One candidate at a time, the maximum atomic spin moment of 16 crystals of space group Im-3m is calculated with PBE+U in VASP until one lies within 0.2 μB of 1.8 μB.

From earlier calculations, the volumes per atom of the candidates are as follows.

| candidate | volume per atom (Å³) |
|---|---|
| Eu4Zn12Pd | 21.0 |
| Na4ZnFe3F12 | 13.8 |
| Gd4Ga6NiSi6 | 18.3 |
| Cr3SbF12 | 16.3 |
| Ba4NaV3O12 | 13.3 |
| Gd3Ga2Pt6 | 20.0 |
| Cs4NiCu3F12 | 15.4 |
| Eu4Ga12Ni | 20.5 |
| K4Mn3ZnF12 | 15.1 |
| Eu4Ga12Pt | 20.8 |
| Gd3Ga2Co6 | 16.2 |
| Gd4Co7Ge6 | 16.2 |
| Gd3Ni6Ge2 | 16.0 |
| Gd6Cd4Ni13 | 17.1 |
| Mn3PF12 | 15.7 |
| K4NiCu3F12 | 13.6 |

The choice draws on earlier results for crystals of space group Im-3m: those with a larger volume per atom mostly show a larger maximum atomic spin moment.

1. The search opens with Eu4Zn12Pd, which gives 6.8 μB.
2. With the result too high, Cs4NiCu3F12 is chosen for its smaller volume per atom of 15.4 Å³. It yields 1.8 μB.

That value lies close enough to 1.8 μB, and this crystal ends the search after two runs.